Search over biaxial strain in the (0001) plane for a target mean nearest-neighbour distance in WMoTe2S2 (P-6m2)

Using PBE+D3(BJ) in GPAW, we searched for the biaxial strain in the (0001) plane that brings the mean nearest-neighbour distance of WMoTe2S2 (P-6m2) to 2.5874 Å, with a tolerance of 0.0010 Å. Our runs are restricted to 0, +1.5, +3 and +4.5 %, which means any answer must come from among these points.

The first run, at 0 %, gave 2.5682 Å.

Since stretching a crystal usually moves its atoms apart, and the value found so far was too low, the search shifted to +3 %, where the result was 2.5869 Å. That is close enough to the target of 2.5874 Å, and no further runs were needed.